To identify a crystal with a density of 6.76 g/cm³ (tolerance 0.20 g/cm³) among 10 crystals that contain zirconium, candidates were calculated sequentially with PBE in VASP.

The mean atomic mass of each candidate is already known and is listed below.

| candidate | mean atomic mass (u) |
|---|---|
| Zr2CN (C2/m) | 52 |
| ZrVSi2 (R-3m) | 50 |
| ZrVC2 (C2/m) | 42 |
| LiZrNbAu (Pmm2) | 97 |
| ZrHfPb2O6 (I4mm) | 78 |
| ZrHfSnS6 (P3m1) | 65 |
| ZrSi3O8 (C2/m) | 25 |
| ZrWO4 (I-4m2) | 57 |
| ZrHf3Si8 (Amm2) | 71 |
| Zr3Hf2O10 (I4/mmm) | 53 |

Earlier results show that densities of crystals that contain zirconium mostly rise with their mean atomic masses. The choice of candidates follows this.

ZrWO4 is calculated first and gives 7.20 g/cm³. Above target. Next is Zr2CN, with a lower mean atomic mass (52 u). Result: 6.86 g/cm³. The result matches the target, which identifies this crystal as the one sought and ends the search.